# The density across crystals that contain molybdenum and a match to the target

The question was which of these 11 crystals that contain molybdenum reaches a density of 16.5 g/cm³, give or take 0.3 g/cm³. I worked through them one by one with PET-OMAD-S in UPET 0.3.1.

The table below gives the mean atomic mass of each candidate, known before the search.

```
candidate    structure  mean atomic mass (u)
TaW2Mo          P4/mmm                161.15
TaMoN2           P-3m1                 76.23
Mo3Si5C8          P3m1                 32.77
W2MoN3            P3m1                 84.28
Mo2Si3Ge          Aem2                 58.13
Ti2Mo           I4/mmm                 63.89
Ti3MoN2           Imm2                 44.59
ZrTa2MoC2         P3m1                 95.52
CoMoSi            Amm2                 60.99
TiMo2N          P4/nmm                 63.44
Zr2Mo3Sn2C3       P3m1                 74.38
```

Earlier results for crystals that contain molybdenum show that those with a higher mean atomic mass mostly have a higher density, so I used that to guide my choice.

I started with Zr2Mo3Sn2C3, whose density came out at 7.0 g/cm³.

That was too low. I tried TaW2Mo next, with a mean atomic mass of 161.15 u, which is higher, and found 16.7 g/cm³.

So this one fits, and I did not need to look further.